# Adjusting the pressure to reach a target bulk modulus in Ta2C (CdI2 type)

Our goal is a bulk modulus of 273.1 GPa for Ta2C (CdI2 type), within 2.0 GPa, and the setting we can change is the pressure. We find it by running PBEsol calculations in VASP. Before we look for an answer, keep in mind that calculations can only be run at a fixed set of settings, namely 0, 3, 6 and 9 GPa.

The first run, at 9 GPa, gives 310.6 GPa. With 6 GPa, the next run gives 298.0 GPa. We chose this setting because the first run, made at one end of the range, gave a value that was too high, which leaves only the settings on one side. A linear estimate from the last two runs puts the target at about 0.1 GPa. The nearest setting we can use is 0 GPa, which gives 272.5 GPa. That result lies within the tolerance, and we can stop here. The search took three runs.